Calculations with PBE in VASP serve to find the biaxial strain in the (001) plane that brings the mean nearest-neighbour distance of Na5CoSO2 (P4/mmm) to 2.206 Å, to within 0.001 Å. Calculations are available only at -1.5, -1, -0.5 and 0 %, so the answer must be chosen from these settings.

The search begins at 0 % with a value of 2.210 Å. The value so far is too high. Since stretching a crystal usually moves its atoms apart, the next run uses -1 %, which gives 2.202 Å.

A straight line through the two latest results gives about -0.50 % for the target. The nearest available setting, -0.5 %, yields 2.206 Å. This agrees with the target of 2.206 Å within the tolerance, so the search ends after three runs.

For reference, the runs described above are listed below in the order of execution.

| strain (%) | mean nearest-neighbour distance (Å) |
|---|---|
| 0 | 2.210 |
| -1 | 2.202 |
| -0.5 | 2.206 |